Finding the biaxial strain in the (001) plane that gives SiO2 (C2) a chosen strain normal to the plane

We look for the biaxial strain in the (001) plane at which SiO2 (C2) has a strain normal to the plane of 0.5 %, within 0.1 %, using PBE in VASP. The set of possible settings is limited to -1.5, -0.75, +0.75 and +1.5 %.

At -1.5 %, the first result is 1.1 %. So far the result is too high, and a crystal that is stretched in a plane usually gets thinner across it. That points to +0.75 % as the next setting. It gives -0.6 %. From the last two runs, a linear estimate places the target at about -0.71 %. At -0.75 %, the nearest available setting, we obtain 0.6 %. This meets the target of 0.5 % within the tolerance, so no further runs are needed. In total the search took three runs.